## Worked exercise: searching crystals of space group R3m for a given effective hole mass

We look for a crystal with an effective hole mass of 0.40 mₑ, give or take 0.04 mₑ, among 13 crystals of space group R3m. The calculations use r2SCAN in GPAW and are done for one candidate at a time. From earlier calculations we already know the band gap of every candidate. These values are collected in the following table.

```
candidate  band gap (eV)
Zn2SeS             2.041
Lu3AsSe3           0.981
AlGa3P3N           0.371
NaAgBrCl           2.863
ZnAlSbSe           0.609
TlGeI3             1.090
KClO3              5.437
VCu3Se3S           0.992
Tl3BiSe3           1.214
MgCdTe2            1.835
NaPCO              2.905
RbGeI3             1.041
CdSnTe2            0.804
```

Earlier calculations on crystals of space group R3m show that the effective hole mass mostly increases with the band gap. This rule, which we apply only to crystals of space group R3m, guides the choice. Starting with AlGa3P3N, we find an effective hole mass of 0.27 mₑ. The result is below the target. The next candidate should have a larger band gap, so we take ZnAlSbSe (0.609 eV) and obtain 0.23 mₑ. For ZnAlSbSe the result moved the wrong way. The band gap is a useful guide but not a complete one, so we continue. Since the value is too low, we look for a larger band gap. Lu3AsSe3, at 0.981 eV, gives 0.47 mₑ. From a straight line through the last two results we estimate a band gap of 0.873 eV. The nearest candidate left is CdSnTe2, with 0.804 eV, giving 0.40 mₑ. The result fits the target of 0.40 mₑ, so this is the crystal we wanted. In all, the search took four runs.